Target: a lattice parameter a of 5.39 Å for Na2TiO3 (C2/c), within 0.01 Å. Calculations with MACE-MPA-0 in MACE search over share of Ti replaced by Sn. Available settings for runs: 0, 25, 50, 75 and 100 %, and none in between.

The search starts at 25 % and gets 5.44 Å. Too high so far. With a single run the direction is unknown, so 0 % is tried next: 5.39 Å. That meets the target of 5.39 Å within tolerance. The search stops here, after two runs.